This search seeks the share of Si replaced by As for which Ti2Si3Ge (C2) has a lattice parameter b of 8.2785 Å, with a tolerance of 0.0030 Å. Each run is a PET-OMAD-S calculation performed in UPET. Within this study, a crystal can be evaluated at 0, 5.56, 8.33 and 16.67 % only.

The first run, at 5.56 %, gives 8.2845 Å.

The value is too high. Since one run alone does not indicate the direction, a further calculation is performed at 16.67 %. It yields 8.3174 Å.

This step went in the wrong direction, so the search turns to 0 %, on the opposite side. The result is 8.2683 Å.

The search ends without a setting that satisfies the tolerance. Between the neighbouring settings 0 % and 5.56 % the result passes the target of 8.2785 Å, but neither is close enough. The best available is 5.56 %, at 8.2845 Å. Linear interpolation places the target at about 3.5 %.